Which of the crystals of space group F-43m that contain ruthenium has the wanted density of states near the Fermi level

Our goal is a crystal with a density of states near the Fermi level of 0.93 states/eV per atom, allowing 0.02 states/eV per atom either way. There are 9 crystals of space group F-43m that contain ruthenium to choose from, and each calculation, done with PBEsol in GPAW 26.7.0, covers one of them.

The table below lists the mean nearest-neighbour distance of each candidate, known from earlier calculations.

<table>
<tr><th>candidate</th><th>mean nearest-neighbour distance (Å)</th></tr>
<tr><td>AlCoCuRu</td><td>2.510</td></tr>
<tr><td>AlCoAgRu</td><td>2.605</td></tr>
<tr><td>MgZrGaRu</td><td>2.783</td></tr>
<tr><td>MgZrZnRu</td><td>2.772</td></tr>
<tr><td>TaRuWMo</td><td>2.717</td></tr>
<tr><td>AlAgPtRu</td><td>2.668</td></tr>
<tr><td>AlNiAgRu</td><td>2.604</td></tr>
<tr><td>MgZrInRu</td><td>2.863</td></tr>
<tr><td>MgZrAlRu</td><td>2.793</td></tr>
</table>

For crystals of space group F-43m that contain ruthenium, earlier results show the mean nearest-neighbour distance and the density of states near the Fermi level mostly moving in opposite directions, so a larger mean nearest-neighbour distance suggests a lower density of states near the Fermi level. That guides our choice. The first candidate is AlNiAgRu. Its density of states near the Fermi level comes out as 1.08 states/eV per atom. Too high a result points to a larger mean nearest-neighbour distance, and TaRuWMo, at 2.717 Å, is calculated next, yielding 0.77 states/eV per atom. A linear estimate from the last two results suggests a mean nearest-neighbour distance of roughly 2.659 Å. We take AlAgPtRu, whose mean nearest-neighbour distance of 2.668 Å is nearest, and get 0.94 states/eV per atom. That matches the target of 0.93 states/eV per atom, so the search ends with this crystal.